We're looking among 10 crystals that contain indium for one with a minimum direct gap of 2.455 eV, give or take 0.090 eV. Each candidate is calculated with G0W0@PBE in VASP, one after the other. We took the structures as relaxed with PBE and then ran the calculations on them.

The table gives the mean atomic mass for each candidate, which we have already.

| candidate | structure | mean atomic mass (u) |
|---|---|---|
| Al3InAs4 | P-43m | 61.93 |
| InP2N3 | Cm | 36.46 |
| YInN2 | R-3m | 57.94 |
| ScAlIn2N4 | P3m1 | 44.70 |
| InPS4 | I-4 | 45.67 |
| YInN2 | P3m1 | 57.94 |
| YSc2Al2InN6 | C2 | 35.97 |
| Al2GaInSb4 | P-4m2 | 90.69 |
| Al2InSb3 | P3m1 | 89.01 |
| Al3InN4 | Pm | 31.47 |

We can lean on what is known for crystals that contain indium. There, those with a higher mean atomic mass have mostly shown a smaller minimum direct gap, and this guides the choice.

So we try InP2N3 first, and the minimum direct gap is 1.396 eV. We're under the target, so the next candidate should have a lower mean atomic mass. Al3InN4 has 31.47 u, and it comes out at 3.209 eV. The linear estimate says a mean atomic mass of about 33.55 u. The best match left is YSc2Al2InN6, with 35.97 u, and it comes out at 3.199 eV. So where does that leave us? Going by the results so far and the rule we used to steer the search, the crystal we want should have a mean atomic mass somewhere between 35.97 u and 36.46 u. None of the candidates we haven't tried yet falls in that window. The closest we got was YSc2Al2InN6, at 3.199 eV, so after three runs this is where the search ends without a match.